I looked for the biaxial strain in the (001) plane at which SiO2 (rutile) has a band gap of 8.56 eV, allowing 0.04 eV either way, using PBE0@PBE in GPAW. All structures had first been relaxed with PBEsol, and the calculations were made on those. As it stands, we can compute results at -1.5, 0, +1.5 and +3 % and at no other settings.

A first run at 0 % gave a value of 8.26 eV.

Since the value was too low and the direction was not yet known, I made a second run at +3 %, obtaining 7.78 eV.

A linear estimate based on the last two runs gives about -1.9 %, so I took the nearest available setting, -1.5 %. It gave 8.55 eV.

As this is within the tolerance, no further runs were needed. The search took three runs in total.